Target: Debye temperature = 413.3 K ± 10.0 K. Candidates: 11 crystals of space group Cm. Method: MACE-MPA-0+D3(BJ) in MACE 0.3.16, one candidate per run. The following table gives the known mean atomic mass of all candidates.

| candidate | mean atomic mass (u) |
|---|---|
| LiSbSe2 | 72 |
| La4C4S3O | 60 |
| Sc3Al4GaN8 | 27 |
| ScAl2InSe6 | 69 |
| Mg2ZrHfTi2O10 | 36 |
| MnCdSe2 | 81 |
| ZrTiPb2O6 | 65 |
| AlGa3In2Sb5As | 96 |
| GePbN2O | 65 |
| Al6SbAs2P3 | 44 |
| Li3TaNb2O9 | 35 |

In earlier results for crystals of space group Cm, the Debye temperature mostly falls as the mean atomic mass rises: a higher mean atomic mass goes with a lower Debye temperature. The candidates are chosen accordingly. The first candidate is ScAl2InSe6, with a Debye temperature of 244.6 K. Too low. Next: Al6SbAs2P3, with a lower mean atomic mass (44 u). Result: 407.1 K. The tolerance is met, and this crystal is the one looked for. The search took two runs.